The target is a band gap of 1.26 eV for MoSe2 (P6_3/mmc), with a tolerance of 0.01 eV. The setting varied is the biaxial strain in the (0001) plane. Each run uses GLLB-SC in GPAW. Before these calculations, all structures had been relaxed with PBE+D3(BJ). Only the settings -2.25, -1.5, -0.75 and 0 % were available for the runs.

Run one is at 0 %, with a result of 1.17 eV.

Since the first setting lies at one end of the range, a result that is too low leaves only one side open. The search moves to −1.5 %. This run gives 1.23 eV.

Fitting a straight line to the last two runs points to about −2.25 %. We take −2.25 % as the nearest option. The result is 1.26 eV.

The result falls within the tolerance. In total, the search took three runs.

The table below lists all runs described above, in the order in which they were made.

| strain (%) | band gap (eV) |
|---|---|
| 0 | 1.17 |
| −1.5 | 1.23 |
| −2.25 | 1.26 |